The goal is a transverse speed of sound of 1.299 km/s, within 0.007 km/s, for KI (rock salt). The setting to adjust is the share of K replaced by Rb, and each run uses PET-OMAD-S in UPET. You may choose from 0, 25, 75 and 100 %, and no other settings are possible.

Starting at 75 %, the result is 1.183 km/s. Next, to find out which way to move from a value that is too low, we run at 100 %: 1.169 km/s. Since the last step went the wrong way, we go to 25 % instead and obtain 1.248 km/s. Continuing in the same direction, a run at 0 % yields 1.300 km/s. Since this is within the tolerance, no further runs are needed. In total the search took four runs. For exactly 1.299 km/s, interpolation between the runs gives a setting of about 0.5 %.